For NbSi2C3 (P3m1), the pressure is varied until the lattice parameter a reaches 3.1408 Å within 0.0020 Å, with each run calculated by r2SCAN in VASP. At settings other than 0, 3, 6 and 9 GPa, no runs could be done.

We start at 0 GPa, which gives 3.1572 Å. Up to this point the value was too high. It is known that pressure usually shortens the lattice parameters, so the search moved to 6 GPa and obtained 3.1260 Å. A linear estimate from the last two runs puts the target at about 3.2 GPa, so the next run is at 3 GPa, the nearest setting available. It gives 3.1412 Å. The result lies close enough to 3.1408 Å to count as a match, and the search stopped here.